We search 13 crystals of two elements for a Debye temperature of 414.4 K. The tolerance is 10.0 K. Candidates are calculated one at a time with PBEsol in VASP 6.6.1. The volume per atom of every candidate is known from earlier calculations. Here they are.

| candidate | structure | volume per atom (Å³) |
|---|---|---|
| Nb2Cu | P4/mmm | 17.50 |
| Co3Pt | Cu3Au type | 11.71 |
| Nb3Os | Pm-3n | 16.65 |
| Si7C | P-4m2 | 17.26 |
| TiMo3 | R-3m | 15.28 |
| La3Mg | Cu3Au type | 31.71 |
| TlBr | rock salt | 35.27 |
| Cu2Sb | P4/nmm | 15.80 |
| CoMo2 | Fmmm | 13.48 |
| Pd3Ru | Cu3Au type | 14.20 |
| ZnSe | P4_2/mnm | 23.64 |
| YAl3 | Cu3Au type | 18.79 |
| MgTe | R3m | 33.41 |

Among crystals of two elements, a larger volume per atom mostly goes with a lower Debye temperature. Earlier results show this. It guides which candidate to try next. We start with Cu2Sb. The result is 295.7 K. We are below the target. We pick a crystal with a smaller volume per atom. That is Co3Pt, with 11.71 Å³, and it gives 427.8 K. Linear estimate from the last two results: volume per atom about 12.12 Å³. Closest remaining candidate CoMo2 (13.48 Å³) gives 404.8 K. This crystal is the one sought. The search took three runs.